Which of 10 crystals of space group Pmn2_1 had a shear modulus of 81.4 GPa, within 3.0 GPa? To find out, we calculated the shear modulus of one candidate at a time, using PET-OMat-S in UPET.

We began by looking up the volume per atom of each candidate, which earlier calculations had already provided. These values are collected here.

| candidate | volume per atom (Å³) |
|---|---|
| NiIrSi2 | 13.542 |
| MgAu2SiS4 | 23.443 |
| Ni4SiGe3 | 13.267 |
| MgAg2SiS4 | 22.078 |
| MgCu2SiS4 | 18.973 |
| AlTlAsP | 25.596 |
| MgCoO2 | 12.261 |
| Fe3NiP2 | 11.039 |
| HfVO4 | 12.950 |
| Ti2CoAuP2 | 14.191 |

We used a trend seen in earlier results for crystals of space group Pmn2_1: those with a larger volume per atom mostly had a lower shear modulus. This guided which candidate we picked.

1. Our first calculation was for AlTlAsP, which gave 26.4 GPa.
2. The result was below the target. We therefore picked NiIrSi2, with a smaller volume per atom of 13.542 Å³, and got 83.1 GPa.

Since this matched the target of 81.4 GPa closely enough, we had found the crystal we wanted.